The question here is which biaxial strain in the (0001) plane sets the mean nearest-neighbour distance of GaInSeS (P-6m2) to 2.495 Å, within 0.001 Å, and we answer it with PBE+D3(BJ) calculations in the unnamed code. The available settings are -1.5, -0.75, 0, +0.75 and +1.5 %, and no others.

The search begins at 0 %, where the result is 2.509 Å. The value so far is too high. Since stretching a crystal usually moves its atoms apart, the next run moves to −1.5 %, which gives 2.495 Å. The value falls within the tolerance, and the search concludes here.